The aim was to identify the shear strain between [100] and [001] at which WSiGe (I4mm) has a mean nearest-neighbour distance of 2.6201 Å, within 0.0008 Å. To this end, PBEsol calculations were carried out with GPAW. No runs are possible at settings other than 0, +1.12, +2.25 and +3.38 %.

At 0 %, a value of 2.6309 Å was obtained. The first run sat at the edge of the available settings and exceeded the target. The search therefore moved inward to +1.12 %, where the result was 2.6261 Å.

A straight line through the last two runs reaches the target at about +2.5 %. The nearest available setting, +2.25 %, gave 2.6203 Å. This result agrees with the target within the tolerance, so that no further runs were required.